This section locates the biaxial strain in the (001) plane at which the calculated density of AlGa2As3 (Imm2) equals 4.744 g/cm³, within 0.010 g/cm³. All runs use PBEsol+D3(BJ) in GPAW. Runs can be carried out only at -2, -1, 0, +1 and +2 %, with no intermediate settings.

At -1 %, the initial calculation yields 4.886 g/cm³. 0 % is chosen next because the value is too high and stretching a crystal usually lowers its density. This run gives 4.837 g/cm³.

Drawing a straight line through the last two results points to about +1.9 %. The run at +2 %, closest to this, gives 4.747 g/cm³. This value falls inside the tolerance, which concludes the search.